**A survey of crystals that contain iodine for a chosen density of states near the Fermi level**

To find which of 8 crystals that contain iodine reaches a density of states near the Fermi level of 0.556 states/eV per atom within 0.008 states/eV per atom, the candidates are calculated one after another with VASP 6.6.1 at the PBE+rVV10L level. All crystals were first relaxed at the PBE+D3(BJ) level, and these structures were then used throughout. Listed below is the known mean atomic mass of each candidate crystal.

| candidate | structure | mean atomic mass (u) |
|---|---|---|
| YCI | C2/m | 75.9 |
| BiSbAs2I2 | P-6m2 | 122.4 |
| TaSbAs2I2 | P-6m2 | 117.7 |
| Ru2I3Br3 | Amm2 | 102.8 |
| Fe2AsI | P4mm | 78.4 |
| VSbAs2I2 | P-6m2 | 96.1 |
| NbSbAs2I2 | P-6m2 | 103.1 |
| SbAs2PI2 | P-6m2 | 92.7 |

The choice of candidates was guided by earlier results for crystals that contain iodine, in which a higher mean atomic mass is mostly accompanied by a higher density of states near the Fermi level. Calculated first, VSbAs2I2 has a density of states near the Fermi level of 0.612 states/eV per atom. The value lies above the target, which points to a candidate whose mean atomic mass is lower. For SbAs2PI2, with 92.7 u, the result is 0.552 states/eV per atom. This value matches the target of 0.556 states/eV per atom within the tolerance, so this crystal is the one sought.